My question here is simple: what pressure brings the volume per atom of BN (P6_3/mmc) to 8.577 Å³, give or take 0.030 Å³? To find out, I ran r2SCAN+rVV10 calculations in VASP 6.6.1. The settings available to me were limited to 0, 0.5, 1 and 2 GPa.

I began with 0 GPa, which gives 8.850 Å³. So far the value was too high. It is well established that pressure lowers the volume per atom, so the next setting to try was 0.5 GPa, and it gave 8.739 Å³. Fitting a straight line to the last two runs points to about 1.23 GPa. The nearest setting, 1 GPa, gives 8.643 Å³. The direction was right, the distance too short. At 2 GPa, further on, I get 8.478 Å³. No available setting meets the target of 8.577 Å³ within the tolerance. It sits between the results for 1 GPa and 2 GPa, which are neighbours, and the nearer one is 1 GPa at 8.643 Å³. Interpolating linearly between the two puts the target at about 1.40 GPa.

I have gathered all of these runs in the table that follows, listed in the order I ran them.

<table>
<tr><th>pressure (GPa)</th><th>volume per atom (Å³)</th></tr>
<tr><td>0</td><td>8.850</td></tr>
<tr><td>0.5</td><td>8.739</td></tr>
<tr><td>1</td><td>8.643</td></tr>
<tr><td>2</td><td>8.478</td></tr>
</table>